## The volume per atom of Ni3PtSi3Ge (Pm) as a function of strain along [010] under uniaxial stress

The aim here is to find the strain along [010] under uniaxial stress at which the volume per atom of Ni3PtSi3Ge (Pm) reaches 13.00 Å³, within 0.01 Å³. The calculations use PBEsol in VASP 6.6.1. The settings available for the runs were -1.2, 0, +1.2 and +2.4 %, and no others.

We start at 0 %, which gives 12.96 Å³. The value so far is too low. Since stretching a crystal usually gives it more volume, the next setting should lie on the side that corrects this, so we try +1.2 %, which gives 12.99 Å³. Since the result now agrees with the target within the tolerance, no further runs are needed.